The aim is to find the share of Zn replaced by Mg at which Zn5CdTe6 (Cm) has a lattice parameter a of 22.508 Å, within 0.060 Å. The lattice parameter a is calculated with PBEsol in VASP 6.6.1. The available settings are restricted to 0, 20, 60, 80 and 100 %.

The search starts at 20 %, which gives 22.760 Å. Too high. A second run at 60 % is needed to see which way the value moves. It gives 23.348 Å.

A straight line through the last two runs reaches the target at about 3 %. The nearest available setting is 0 %, which gives 22.535 Å. With this result inside the tolerance of the target, the search is complete.

All runs are collected in the following table in chronological order.

```
share replaced (%)   a (Å)
20                  22.760
60                  23.348
0                   22.535
```